We want to find the strain along [1-100] under uniaxial stress at which GeBiSbTe4 (R3m) attains a volume per atom of 29.512 Å³, to within 0.010 Å³. This is done with a series of calculations using LDA in CP2K 2026.2. The settings available for the runs are limited to -0.8, 0, +0.8 and +1.6 %.

The search opens with a run at 0 %, and the result is 29.593 Å³.

The result up to this point is too high. It is known that stretching a crystal usually gives it more volume, so the setting has to be shifted accordingly, and with -0.8 % the calculation gives 29.516 Å³. This meets the target of 29.512 Å³ within the tolerance, and so the search is finished.